## Crystals that contain vanadium screened for a target formation energy

Among 8 crystals that contain vanadium, which one has a formation energy of -2.599 eV/atom, within 0.090 eV/atom? To answer this, we calculate the formation energy with r2SCAN in GPAW 26.7.0, one candidate after another. Earlier calculations give the mean nearest-neighbour distance for every candidate. The following table lists them.

```json
[
  {"candidate": "VN", "structure": "rock salt", "mean nearest-neighbour distance (Å)": 2.06},
  {"candidate": "TaV4Si3", "structure": "I4/mcm", "mean nearest-neighbour distance (Å)": 2.47},
  {"candidate": "YNb5VSn6", "structure": "Cmm2", "mean nearest-neighbour distance (Å)": 2.90},
  {"candidate": "VNiSi", "structure": "half-Heusler", "mean nearest-neighbour distance (Å)": 2.36},
  {"candidate": "VO2", "structure": "P4_2/mnm", "mean nearest-neighbour distance (Å)": 1.91},
  {"candidate": "VMoSiGe3", "structure": "Cm", "mean nearest-neighbour distance (Å)": 2.62},
  {"candidate": "V3Ge", "structure": "Pm-3n", "mean nearest-neighbour distance (Å)": 2.45},
  {"candidate": "MgV2ZnF10", "structure": "C2", "mean nearest-neighbour distance (Å)": 1.93}
]
```

We draw on earlier results for crystals that contain vanadium. In these, a larger mean nearest-neighbour distance usually comes with a higher formation energy. The search is guided accordingly. The search starts with VMoSiGe3, which gives -0.169 eV/atom. Too high. We move to a smaller mean nearest-neighbour distance and select VO2, with 1.91 Å. There the value is -2.581 eV/atom. The search is complete after two runs. This is the crystal sought.